A target density among crystals of space group P-6m2 that contain tin

Which of 15 crystals of space group P-6m2 that contain tin has a density of 9.320 g/cm³? A deviation of up to 0.200 g/cm³ is accepted. The density is computed with PET-OMat-S in UPET, for one crystal after another. Each candidate's mean atomic mass is available before the search starts. The values are as follows.

<table>
<tr><th>candidate</th><th>mean atomic mass (u)</th></tr>
<tr><td>AgSn3</td><td>116</td></tr>
<tr><td>Zr6GaSn</td><td>92</td></tr>
<tr><td>KSnAsCl2</td><td>61</td></tr>
<tr><td>Hf6GaSn</td><td>157</td></tr>
<tr><td>InAg9Sn2</td><td>110</td></tr>
<tr><td>Ni7Sn4</td><td>81</td></tr>
<tr><td>Al2Ni7Sn2</td><td>64</td></tr>
<tr><td>CoAg2Sn2</td><td>102</td></tr>
<tr><td>InCuSn2</td><td>104</td></tr>
<tr><td>LaCeAl2Sn2</td><td>95</td></tr>
<tr><td>Mn2CoCuGeSn</td><td>71</td></tr>
<tr><td>Ti6GaSn</td><td>59</td></tr>
<tr><td>InAgSn2</td><td>115</td></tr>
<tr><td>Ti4ZnSnC2</td><td>50</td></tr>
<tr><td>SiSn</td><td>73</td></tr>
</table>

Among crystals of space group P-6m2 that contain tin, a higher mean atomic mass mostly goes with a higher density. The search uses this to choose the next candidate.

The search starts with CoAg2Sn2. The result is 8.804 g/cm³. The result lies below the target. The search moves to a higher mean atomic mass. The next candidate is InAg9Sn2, with 110 u. It yields 9.238 g/cm³. The target of 9.320 g/cm³ is met by this crystal. The search stops after two runs.